### Which of the films with (11-20) faces has the required ionisation energy?

Among 12 films with (11-20) faces, which one has an ionisation energy equal to 7.54 eV, to within 0.10 eV? We answer this by calculating the ionisation energy of candidates in turn, using HSE06@PBE in GPAW 26.7.0. The crystal structures had been relaxed beforehand with r2SCAN. Earlier calculations have provided the band gap for every candidate. These are collected in the following table.

```
candidate         crystal structure    film  band gap (eV)
MgCdS2(11-20)                   R3m   8.1 Å          3.362
Al2InAs3(11-20)                P3m1   4.1 Å          2.550
In3AsP2(11-20)                 P3m1   6.3 Å          1.194
Zn2BeS3(11-20)                 P3m1   5.5 Å          3.560
MgPbSe2(11-20)                 R-3m   8.1 Å          2.377
AlInO3(11-20)                   R3m   6.5 Å          3.261
InAlSb2(11-20)                  R3m  11.2 Å          1.113
GeTe(11-20)                     R3m  10.4 Å          1.020
HfSiC2(11-20)                  P3m1   8.4 Å          1.983
NaYS2(11-20)                   R-3m   8.0 Å          3.580
MgHfIn2O6(11-20)              P-3m1   3.5 Å          3.589
NaBiF4(11-20)                  R-3m   8.0 Å          5.817
```

Among films with (11-20) faces, a larger band gap has mostly gone with a higher ionisation energy in earlier results, and this guides which candidate to try.

The search opens with MgPbSe2(11-20), which gives 5.55 eV. That is too low, so we turn to a crystal with a larger band gap: NaBiF4(11-20), whose band gap is 5.817 eV. It gives 7.57 eV. This is the crystal that meets the target of 7.54 eV, and we stop after two runs.